Calculations with r2SCAN in the unnamed plane-wave code are used, one candidate at a time, to find which of 9 crystals of space group P31m that contain arsenic reaches a transverse speed of sound of 3.01 km/s, allowing 0.03 km/s.

Already known for all of them, the mean atomic mass is shown in the following table.

```
candidate	mean atomic mass (u)
AlGa2In3As3P3	69.0
Al6AsN5	25.6
Al3In3SbAs3P2	69.5
Sc6AsN5	34.6
AlGa2In3As6	80.0
Al5GaAs6	54.5
GaIn5As6	91.1
In6AsN5	69.5
Al3Ga2InAs6	65.4
```

The choice is guided by earlier results for crystals of space group P31m that contain arsenic, in which the transverse speed of sound mostly falls as the mean atomic mass rises.

First to be calculated is AlGa2In3As3P3, which comes out at 2.83 km/s.

To bring the result up, a crystal with a lower mean atomic mass is needed, and Al5GaAs6, with a mean atomic mass of 54.5 u, gives 3.34 km/s.

Following a straight line through the last two results, the target should lie at a mean atomic mass of about 63.9 u. The nearest candidate still available is Al3Ga2InAs6, with 65.4 u, and it gives 3.01 km/s.

The result lies within the allowed deviation from the target, and this crystal ends the search.